This search asks which of 12 crystals that contain zinc reaches an elastic constant C12 of 123.7 GPa, within 5.0 GPa. The elastic constant C12 is computed for a single candidate at each step, with LDA in VASP 6.6.1. Earlier calculations give the formation energy of each candidate, listed below.

```
candidate   structure  formation energy (eV/atom)
ZnHg3Te4        P-4m2                      -0.193
Zn4WO7          F-43m                      -1.904
Mg3ZnSe4         P3m1                      -1.083
HfZn3      Cu3Au type                      -0.214
ZnCdTe2         P-4m2                      -0.364
MgZnSe2        P6_3mc                      -0.931
MgZn2CdO4      P4/mmm                      -1.836
MgHf2ZnO6          R3                      -3.280
LiZn            Fd-3m                      -0.233
Zn3CdSe3S         R3m                      -0.664
ZnAg        CsCl type                      -0.065
Zn4SO7          F-43m                      -1.255
```

Earlier results give us a hint for crystals that contain zinc. Those whose formation energy is higher mostly have an elastic constant C12 that is lower, so we pick candidates with that in mind. Our first calculation is for LiZn, and it gives an elastic constant C12 of 46.0 GPa. Since the result is below the target, we pick a crystal with a lower formation energy, namely MgZn2CdO4 (-1.836 eV/atom). It gives 125.5 GPa. This crystal is the one we were looking for, and the search stops here.